# Selection of a crystal with a given electronic permittivity from crystals of two elements

Which of 12 crystals of two elements has an electronic permittivity of 14.895, within 0.200? The electronic permittivity is calculated with LDA in Quantum ESPRESSO 7.5, one candidate at a time. Values of the band gap are available for all candidates from earlier calculations. They are set out in the following table.

```
candidate           band gap (eV)
Ta2O5 (Cmmm)                  2.1
MgF2 (rutile)                 7.1
RbF (rock salt)               5.7
SiGe (zinc blende)            0.4
LiBr (rock salt)              5.1
SnF2 (fluorite)               3.1
GeO2 (Fd-3m)                  3.0
TiO2 (Fd-3m)                  3.4
BeSe (zinc blende)            2.4
Al2O3 (R-3c)                  6.3
AlN (zinc blende)             3.2
CaO (rock salt)               3.5
```

The choice is guided by earlier results for crystals of two elements, in which the electronic permittivity is mostly lower where the band gap is larger. The first crystal calculated is TiO2, with an electronic permittivity of 3.220. Too low a value calls for a smaller band gap, and SiGe, with 0.4 eV, is calculated next, yielding 14.886. The search is ended here, since this crystal is the one sought. It was found after two runs.